For Cd4Te2SeS (Pm), the biaxial strain in the (001) plane is varied until the volume per atom reaches 30.8 Å³ within 0.1 Å³. Each run is an r2SCAN calculation in VASP. No values are stored for settings other than -2.4, -1.2, 0, +1.2 and +2.4 %.

At 0 %, the starting run gives 31.1 Å³.

The value so far is too high. Since stretching a crystal usually gives it more volume, the next run uses −1.2 %, which gives 30.7 Å³.

That result is close enough to 30.8 Å³, and the search stops after two runs.